**Adjusting biaxial strain in the (001) plane to set the density of MnAl2FeSn2 (P-4m2)**

Objective: find the biaxial strain in the (001) plane at which the density of MnAl2FeSn2 (P-4m2) reaches 6.66 g/cm³ within 0.02 g/cm³. Each run is a MACE-MPA-0 calculation in MACE 0.3.16. Runs are available only at the following settings: -3.6, -2.4, -1.2 and 0 %.

Run 1, at 0 %: 6.36 g/cm³. Because stretching a crystal usually lowers its density, and the value obtained so far is too low, the search moves to -1.2 %. This run gives 6.46 g/cm³. The last two results, joined by a straight line, put the target near -3.6 %. The run is made at -3.6 %, the closest available setting, and gives 6.67 g/cm³. This meets the target within the tolerance, which concludes the search.

All runs described above are listed below in order of execution.

\begin{tabular}{lr}
\hline
strain (\%) & density (g/cm³) \\
\hline
0 & 6.36 \\
-1.2 & 6.46 \\
-3.6 & 6.67 \\
\hline
\end{tabular}